This section searches 8 crystals that contain phosphorus for an estimated Vickers hardness of 4 GPa, within 1 GPa. Each candidate is calculated in turn with vdW-DF-C09 in SIESTA 5.4.2.

The following table gives the volume per atom of each candidate. The values come from earlier calculations.

```
candidate       volume per atom (Å³)
BP (wurtzite)                  11.90
GaP (wurtzite)                 20.68
In2PN (P-4m2)                  20.58
GaBP2 (P3m1)                   16.01
GaBP2 (R3m)                    16.03
AlP (wurtzite)                 20.88
InP (wurtzite)                 26.04
InBSbP (R3m)                   22.12
```

For crystals that contain phosphorus, earlier results link volume per atom and estimated Vickers hardness. A higher value of one mostly comes with a lower value of the other. The choice of candidates follows this.

The first candidate is InBSbP. Its estimated Vickers hardness comes out as 7 GPa. Too high a value calls for a larger volume per atom. The next candidate is InP, at 26.04 Å³. The result is 4 GPa. The result matches the target of 4 GPa within the tolerance. The search ends with this crystal.